The question was at which pressure the volume per atom of SnSiO4 (Cmmm) comes to 10.428 Å³, within 0.020 Å³. We answered it with PBE calculations in SIESTA 5.4.2. The calculations are limited to 0, 2, 4 and 8 GPa.

The initial run at 2 GPa resulted in 10.339 Å³.

So far the result is too low. It is known that pressure lowers the volume per atom. The search therefore moves to 0 GPa. There the value is 10.437 Å³.

The run at 0 GPa gave 10.437 Å³, which meets the target of 10.428 Å³. The search took two runs.